To find a band gap of 2.2 eV within 0.1 eV among 11 crystals that contain magnesium, the candidates are calculated one by one with WC in SIESTA 5.4.2. The structures were taken from an earlier relaxation with r2SCAN. Each candidate's mean atomic mass is known in advance and appears in the following table.

```
candidate          mean atomic mass (u)
Mg2Cd6Se5S3 (Cm)                  75.88
Mg4PbSe2S3 (I4mm)                 55.85
Mg2VInO6 (Cc)                     31.04
MgCd2S3 (Pmn2_1)                  57.55
Mg3ZnTe4 (Cmmm)                   81.09
MgNi2Te3 (P6_322)                 87.42
Mg4TeSe3 (P3m1)                   57.72
SrMg2P2 (P-3m1)                   39.64
MgZnO2 (I4_1/amd)                 30.42
Mg2SnS3 (P-3m1)                   43.92
MgZnSn2As4 (Aem2)                 78.35
```

Within crystals that contain magnesium, earlier results link a higher mean atomic mass to a smaller value of band gap in most cases. The candidates are chosen accordingly.

The search starts with Mg2Cd6Se5S3, whose band gap comes out as 1.0 eV.

The result lies below the target. The search therefore moves to Mg2SnS3, whose mean atomic mass is lower at 43.92 u, and obtains 1.0 eV.

To raise the value, the next candidate is Mg2VInO6, with a lower mean atomic mass of 31.04 u. Its result is 2.2 eV.

This crystal matches the target 2.2 eV, so the search stops here after three runs.